Finding the strain along [010] under uniaxial stress that gives HfTiSi2 (P2_1/m) a set density

The density of HfTiSi2 (P2_1/m) depends on the strain along [010] under uniaxial stress. We look for the setting that gives 7.244 g/cm³, within 0.004 g/cm³. Each run uses PET-OMat-S in UPET. We restrict the search to the settings we can compute, which are -1, 0, +1 and +2 %.

The first run, at +2 %, gives 7.217 g/cm³. Our current result is too low. Because stretching a crystal usually lowers its density, we choose +1 % next. That run gives 7.245 g/cm³. The search ends here. +1 % gives 7.245 g/cm³, which meets the target of 7.244 g/cm³.